This search determines the pressure that gives GaBAsN (P3m1) a Fermi velocity of 10.096 ×10⁵ m/s within 0.010 ×10⁵ m/s. Each run is a rev-vdW-DF2 calculation in VASP. The available settings are limited to 0, 0.5, 1 and 1.5 GPa.

The initial run is at 0 GPa. It gives 9.901 ×10⁵ m/s. Starting from an extreme setting gave a value that is too low. That leaves settings on one side only, and the next run, with 1 GPa, gives 10.038 ×10⁵ m/s.

A straight line through the last two runs reaches the target at about 1.42 GPa. The nearest available setting is 1.5 GPa, which gives 10.101 ×10⁵ m/s. The result lies close enough to the target of 10.096 ×10⁵ m/s, so no further run is needed.